**A target substitution energy among silicon-doped crystals**

For 10 silicon-doped crystals, PBEsol calculations in the unnamed plane-wave code determine the substitution energy one crystal at a time until one matches 0.51 eV within 0.10 eV. From earlier calculations, the change in volume per atom of every candidate is known:

```
candidate,crystal structure,defect,change in volume (%)
Zn3Al2SnO8,Cm,"Si-doped, cell of 28 atoms",0.5
SnS2,Fd-3m,"Si-doped, cell of 24 atoms",-3.0
Nb5C2N3,P-6m2,"Si-doped, cell of 40 atoms",2.5
LaYAl2O6,R32,"Si-doped, cell of 40 atoms",-0.8
Al2CuO4,spinel,"Si-doped, cell of 28 atoms",-0.6
In3AgP2Se2,P-4m2,"Si-doped, cell of 32 atoms",0.2
Al5Mo,R-3c,"Si-doped, cell of 48 atoms",-0.4
Cu2GeS3,Imm2,"Si-doped, cell of 30 atoms",-0.9
Hf2Ti4C3N3,Cm,"Si-doped, cell of 24 atoms",4.5
MgScGaSnN4,Pm,"Si-doped, +3.6% biaxial strain in the (100) plane, cell of 32 atoms",4.4
```

This trend holds for silicon-doped crystals in earlier results: as the change in volume per atom gets larger, the substitution energy mostly gets higher. It guides which candidate comes next. We start with Si-doped MgScGaSnN4, whose substitution energy comes out as 4.07 eV. Too high, so we choose Si-doped Al5Mo, whose change in volume per atom is smaller at -0.4 %. Its result is 0.46 eV. The result falls within the tolerance of the target, so this crystal is the one sought, found after two runs.